Setting the pressure for a target volume per atom in KTi2TaO6 (P4mm)

Calculations with PET-OMat-S in UPET 0.3.1 are used to find the pressure at which the volume per atom of KTi2TaO6 (P4mm) comes to 12.1 Å³, within 0.1 Å³. The available runs cover 0, 5, 10 and 15 GPa and nothing in between.

A first run at 15 GPa returns 11.7 Å³.

The value so far is too low. Since pressure lowers the volume per atom, the next setting to try is 10 GPa, which gives 12.0 Å³.

The value meets the target of 12.1 Å³ within the tolerance. The search is complete after two runs.